This study identifies, by calculation, the strain along [100] under uniaxial stress required for the band gap of Cd4TeSe2S (Pmm2) to equal 0.25 eV within 0.01 eV. All runs use PBE as implemented in VASP. Runs are available exclusively at -3, -1.5, 0, +1.5 and +3 %, and no intermediate settings were examined.

A first run is performed at -3 % and gives 0.17 eV. Because the first run, performed at the limiting setting, fell short of the target, the search is confined to one side, and 0 % is evaluated next, yielding 0.33 eV.

A linear estimate based on the last two runs places the target near -1.5 %. The closest setting available is -1.5 %, which yields 0.25 eV. The target is reproduced within the tolerance, and the search terminates at this point.